This memo records a search for the pressure at which MgZn2CdO4 (P3m1) has a lattice parameter c of 10.68 Å, within 0.01 Å, using MACE-MPA-0+D3(BJ) in MACE. The set of permitted settings is 0, 4, 8 and 16 GPa. Runs outside this set are not possible.

The first run, at 0 GPa, gives 10.95 Å. Value so far: too high. Known behaviour: pressure usually shortens the lattice parameters. Next setting: 8 GPa, result 10.79 Å. A straight line through the last two runs reaches the target at about 13.5 GPa. The nearest available setting is 16 GPa, which gives 10.68 Å. The result meets the target of 10.68 Å within tolerance. The search ends after three runs.